This example searches 12 crystals of four elements for a Debye temperature of 412 K, within 10 K. Using MACE with MACE-MPA-0, we calculate the candidates one by one.

Earlier calculations already give the volume per atom of each candidate, as listed in the table below.

```
candidate,structure,volume per atom (Å³)
Ga3BP3N,Amm2,16.012
Al4GaSb2As3,I-4m2,25.659
Hf2NbAl3C6,C2,11.318
La2LuScO6,Pm,16.551
Sr2TiIrO6,P4/mmm,12.519
AgPbBO4,I-4,14.589
Ba2TiSnO6,Fm-3m,13.767
AlFeBi2O6,P4/mmm,11.529
NaLaRu2O6,P4/mmm,12.497
Y2ZrSiO7,Cm,15.074
ZrNbCrN3,Imm2,10.740
Al6Co2RhRu3,P2/m,12.997
```

For crystals of four elements, a larger volume per atom has mostly gone together with a lower Debye temperature in earlier results. We use this to decide which candidate to try.

1. The first candidate is Hf2NbAl3C6, with a Debye temperature of 547 K.
2. This is above the target. A larger volume per atom should help. La2LuScO6 has a volume per atom of 16.551 Å³, and its result is 338 K.
3. A linear estimate from the two most recent results suggests a volume per atom of roughly 14.698 Å³. The closest candidate left is AgPbBO4, at 14.589 Å³, which yields 205 K.
4. The rule of thumb does not hold for AgPbBO4, whose result lies further from the target. Clearly more than the volume per atom counts here, and we continue. As the value falls short of the target, a crystal with a smaller volume per atom is chosen next. This is AlFeBi2O6, at 11.529 Å³, and the result is 469 K.
5. A straight line through the last two results puts the target at a volume per atom of about 12.190 Å³. Of the remaining candidates, NaLaRu2O6 comes nearest, with 12.497 Å³, and gives 403 K.

Since the result lies within the tolerance of the target, this is the crystal we were searching for.